Our aim is a crystal with a substitution energy of 0.908 eV, within 0.070 eV, among 13 indium-doped crystals that contain germanium. We calculate candidates one after the other with PET-OMAD-S in UPET.

The candidates and their distances to the site's neighbours, known from earlier calculations, appear in the table.

```
candidate,crystal structure,defect,mean distance to neighbours (Å)
SnGeSiC,R3m,"In-doped, cell of 28 atoms",2.19
Si9GeC2,Cm,"In-doped, cell of 24 atoms",2.17
Si3Ge4Sn,R3m,"In-doped, cell of 32 atoms",2.56
GeSn2C,R3m,"In-doped, cell of 28 atoms",2.35
Si3Ge5,Cm,"In-doped, cell of 32 atoms",2.56
CaBe2Ge2,P4/nmm,"In-doped, cell of 30 atoms",2.52
Ge,P6_3/mmc,"In-doped, cell of 36 atoms",2.57
SiGe5,R3,"In-doped, cell of 24 atoms",2.58
GeSiC2,R3m,"In-doped, cell of 28 atoms",2.19
AlGeP,P3m1,"In-doped, cell of 24 atoms",2.57
CsGeBr3,R3m,"In-doped, cell of 35 atoms",2.78
Si3Ge7,R3m,"In-doped, cell of 30 atoms",2.57
SiGe7,P3m1,"In-doped, cell of 32 atoms",2.55
```

The choice follows a trend from earlier results for indium-doped crystals that contain germanium: where the distance to the site's neighbours is larger, the substitution energy is mostly lower.

1. First we calculate In-doped CaBe2Ge2 and obtain 1.249 eV.
2. The last value lies above the target, so the next candidate needs a larger distance to the site's neighbours. We choose In-doped SiGe5 (2.58 Å), which gives 0.542 eV.
3. A linear estimate from the last two results suggests a distance to the site's neighbours of roughly 2.55 Å. The closest remaining candidate is In-doped SiGe7, with 2.55 Å, whose calculation yielded 0.578 eV.

This report ends the search with no match. The results and the search rule narrow the distance to the site's neighbours of the wanted crystal to a range from 2.52 Å to 2.55 Å. The candidates we have not yet tried all lie outside that range. Of the results we have, In-doped SiGe7's 0.578 eV comes closest.